Which share of Al replaced by Sc brings the Young's modulus of MgZnAl4O8 (F-43m) to 198.15 GPa, within 1.00 GPa? Rigid-ion Morse calculations in LAMMPS 22 Jul 2025 give the answer. Calculations can be done at 25, 50, 75 and 100 % and at no other settings.

At 25 %, the first run gives 217.17 GPa. Because the first run already sits at the end of the available range and its result is too high, the search continues on the one remaining side with 50 %, which yields 208.50 GPa. From the last two runs, a straight line points to about 80 %. Running at the nearest setting, 75 %, gives 197.88 GPa. That is close enough to the target of 198.15 GPa, and the search stops after three runs.